## Setting the band gap of BP (wurtzite) by pressure

At which pressure does the band gap of BP (wurtzite) reach 0.848 eV, within 0.010 eV? Calculations with PBE+D3(BJ) in ABINIT 10.8.3 are used to find out. For this, the options are 0, 2, 4 and 8 GPa, with nothing outside that list.

First up is 0 GPa, giving 0.951 eV. Run one used an extreme setting, and its value was too high. That leaves settings on one side only, and 2 GPa comes next, giving 0.896 eV. Drawing a straight line through the last two results puts the target near 3.7 GPa. We run the nearest available setting, 4 GPa, and get 0.843 eV. That is within tolerance of the target, so the search stops here after three runs.